At which shear strain between [100] and [001] does the mean nearest-neighbour distance of TaNb3O8 (C222) come to 1.981 Å, within 0.001 Å? This is answered with calculations in VASP 6.6.1, using PBEsol. We can run calculations at the following settings only: 0, +0.75, +1.5 and +2.25 %.

The first run is at 0 %. It gives 1.992 Å. With the starting setting at the edge of what is available and its result above the target, the search can only proceed in one direction. It moves to +0.75 %, where the calculation returns 1.988 Å.

Drawing a straight line through the last two results gives about +2.06 % for the target. The nearest setting available is +2.25 %. It yields 1.981 Å. This value is close enough to 1.981 Å. The search ends after three runs.